My aim was to find the biaxial strain in the (001) plane for which the density of states near the Fermi level of NbO2 (I4_1/amd) comes to 0.261 states/eV per atom with an accuracy of 0.005 states/eV per atom. I did this with r2SCAN in VASP 6.6.1. For the geometry of each crystal I used structures relaxed earlier with PBEsol. The settings available to me were -3, -1.5, 0, +1.5 and +3 %, and no others.

For a starting point I chose -3 %. This gave 0.192 states/eV per atom. The starting setting was already at the limit of the range, and the value was too low, so only one direction was left to search. The run with 0 % gave 0.231 states/eV per atom. Using the last two runs for a linear estimate, I expected the target at roughly +2.3 %. At +3 %, the closest setting I had, the result was 0.297 states/eV per atom. The straight line through the two most recent points meets the target at about +1.4 %, so I chose +1.5 % as the nearest possible setting. This gave 0.260 states/eV per atom. Since this lies within the tolerance, I took it as the final result and stopped.